Search among 10 crystals that contain gallium for a formation energy of −2.8048 eV/atom, within 0.1000 eV/atom. Method: SevenNet-l3i5 in SevenNet, one candidate per run. Earlier calculations give the following values of volume per atom for the candidates.

```
candidate,structure,volume per atom (Å³)
GaIn4As4N,I4mm,21.8
ScAl2GaO6,Cm,10.3
LiVGaS4,Imma,18.7
GaB3Sb2P2,R3m,16.8
AlGaIn2N4,Pm,13.5
ZnGa2Te4,I-4,31.7
GaInCdO4,R3m,13.3
AlGa4As4N,I-4m2,20.8
Ga4BiN3,P-4m2,15.8
Ba2TaGaO6,Fm-3m,13.6
```

Among crystals that contain gallium, a larger volume per atom mostly goes with a higher formation energy, according to earlier results. The search uses this.

Starting with AlGaIn2N4, the calculation gives −0.3846 eV/atom. Too high. Next is ScAl2GaO6, with the smaller volume per atom of 10.3 Å³, giving −2.7591 eV/atom. With a target of −2.8048 eV/atom, this crystal meets the criterion, and no further crystals are needed.